# Tuning the volume per atom of LaYAl2O6 (I-42m) by biaxial strain in the (001) plane

We determine the biaxial strain in the (001) plane for which the volume per atom of LaYAl2O6 (I-42m) comes to 10.353 Å³, within 0.020 Å³, by a sequence of calculations with PBE in VASP. At settings other than -3, -2, -1 and 0 %, no runs could be done.

A first run is made at -2 %. It gives 10.483 Å³.

It is known that stretching a crystal usually gives it more volume. With the current value too high, the search therefore moves to -3 %, where the result is 10.359 Å³. Since this value satisfies the tolerance, the search terminates after two runs.